Suppose we need Sc2AlInN4 (P2/m) with a minimum direct gap of 1.422 eV, within 0.005 eV. Which biaxial strain in the (001) plane achieves this? Calculations with LDA in CP2K will tell. Calculations are available only at the following settings: -1.5, -1, -0.5 and 0 %.

A first calculation at -1 % returns 1.354 eV.

This is too low. With one point we cannot tell which way to go, so a second run is made at -1.5 %. It gives 1.317 eV.

Fitting a straight line to the last two results puts the target at roughly -0.08 %. Running at 0 %, the nearest setting, gives 1.420 eV.

That value lies close enough to the target of 1.422 eV, and the search stops after three runs.